The aim is to find the strain along [001] under uniaxial stress at which AlGaInSb3 (Cm) has a transverse strain of 0.5 % (within 0.1 %), using r2SCAN calculations carried out with the unnamed code. Runs are restricted to -3, -1.5, +1.5 and +3 %.

A value of −0.9 % is obtained in the first run, at +3 %. Given that a crystal that is stretched in one direction usually shrinks across it, and that the value so far is too low, the next setting is −1.5 %. It gives 0.5 %. With this value inside the tolerance, the search is complete.